Finding a target volume per atom for SrCaO2 (R-3m) by varying the strain along [0001] under uniaxial stress

Using rigid-ion Morse in LAMMPS 22 Jul 2025, we calculate the volume per atom of SrCaO2 (R-3m) at several settings of the strain along [0001] under uniaxial stress, looking for the one that gives 15.137 Å³ within 0.010 Å³. Runs are available at -2.4, -1.2, 0, +1.2 and +2.4 % and at no other settings.

We start at 0 % and get 15.201 Å³. It helps to recall that stretching a crystal usually gives it more volume. With the value too high, this points us toward -2.4 %, which gives 15.081 Å³.

A straight line through the last two runs reaches the target at about -1.3 %. The nearest available setting is -1.2 %, which gives 15.139 Å³. That result is close enough to 15.137 Å³, and we can stop.